This section looks among 13 crystals of space group F-43m for one whose Debye temperature lies within 20.0 K of 368.1 K. Each candidate was calculated in turn with MACE-MPA-0 in MACE.

The table below lists the volume per atom of each candidate, taken from earlier calculations.

\begin{tabular}{lr}
\hline
candidate & volume per atom (Å³) \\
\hline
Be4TeS7 & 20.17 \\
Zn8SeS6O & 19.47 \\
Mn2FeGe & 11.84 \\
YTaMo4 & 18.27 \\
NbCo4Mo & 12.40 \\
ErNi4Ag & 14.01 \\
MgZnGa4O8 & 10.78 \\
MgZnIn4O8 & 13.19 \\
Sc4ZnCdO8 & 12.77 \\
Al4CdCuO8 & 10.33 \\
Al4GaCuO8 & 9.73 \\
MgZnAl4O8 & 9.73 \\
Ta4FeTe4Se4 & 24.93 \\
\hline
\end{tabular}

For crystals of space group F-43m, earlier results indicate that the Debye temperature is mostly lower where the volume per atom is larger. I chose the candidates accordingly.

1. I began with Mn2FeGe, which gave 422.6 K.
2. To bring the value down, I chose ErNi4Ag, whose volume per atom is larger at 14.01 Å³. Its result was 349.4 K.

That places the crystal within the tolerance, and the search among the candidates ended there.